### Matching a wanted effective hole mass within a set of crystals that contain tellurium

Target: an effective hole mass of 0.276 mₑ, with a tolerance of 0.010 mₑ. Candidates: 8 crystals that contain tellurium. Each is calculated in turn with HSE06 in VASP 6.6.1. The table below lists the band gap for each candidate, taken from earlier calculations.

```
candidate           band gap (eV)
AlAgTe2 (I-42d)              2.07
NaAlTe2 (I-42d)              3.11
AlGa3Te2S4 (Cm)              3.02
MgBeCd2Te4 (P3m1)            2.07
BeTe (zinc blende)           2.68
ZnBeTeSe (Ima2)              2.43
Li2Ga2TeS3 (C2)              3.53
AlGaCu2Te4 (I-4)             1.63
```

Among crystals that contain tellurium, a larger band gap has mostly gone with a larger effective hole mass in earlier results, and this guides which candidate we try. The calculation for NaAlTe2, our first candidate, gives an effective hole mass of 0.493 mₑ. The value is above the target. A smaller band gap is therefore sought, and BeTe (2.68 eV) is calculated next, giving 0.278 mₑ. This is the crystal we were looking for, so the search ends here.